Calculations with revPBE in SIESTA were performed for one candidate at a time, in order to identify among 17 crystals of space group P3m1 one whose density is 4.3 g/cm³, within 0.3 g/cm³. The following table gives the known mean atomic mass of every candidate.

| candidate | mean atomic mass (u) |
|---|---|
| Mg6TeS5 | 36.1 |
| LiCrAsI | 65.2 |
| Hg6TeS5 | 124.3 |
| ZnSnN2 | 53.0 |
| GeSnPb2 | 151.4 |
| Al2AsP | 40.0 |
| TaNbC | 95.3 |
| NaLiS2 | 23.5 |
| Hg3TeSeS | 140.1 |
| BaTi3Pb2O9 | 56.0 |
| Si2GeC | 35.2 |
| ZrHfN2 | 74.4 |
| MgCd3Te4 | 109.0 |
| GaAlSb2 | 85.1 |
| Zr2GeSn | 93.4 |
| ZnBeSe2 | 58.1 |
| ZrHfTiPb3O9 | 72.2 |

Among crystals of space group P3m1, a higher mean atomic mass has been found in earlier results to go mostly with a higher density, and the choice of candidates was guided accordingly.

The first candidate is MgCd3Te4, whose density was calculated as 4.8 g/cm³.

As the value exceeded the target, TaNbC, whose mean atomic mass is lower at 95.3 u, was calculated next and gave 11.2 g/cm³.

The result for TaNbC moved away from the target, contrary to the rule of thumb, so the mean atomic mass does not alone determine the outcome. The search was continued. As the value exceeded the target, Si2GeC, whose mean atomic mass is lower at 35.2 u, was calculated next and gave 3.7 g/cm³.

Drawing a straight line through the last two results gives a mean atomic mass of about 40.0 u. Calculation of Al2AsP, the nearest remaining candidate at 40.0 u, yielded 2.9 g/cm³.

The calculation for Al2AsP contradicted the rule of thumb by moving away from the target. Other factors besides the mean atomic mass are therefore involved, and the search was continued. As the value fell short of the target, ZnBeSe2, whose mean atomic mass is higher at 58.1 u, was calculated next and gave 4.5 g/cm³.

This crystal was therefore identified as the one sought, after five runs.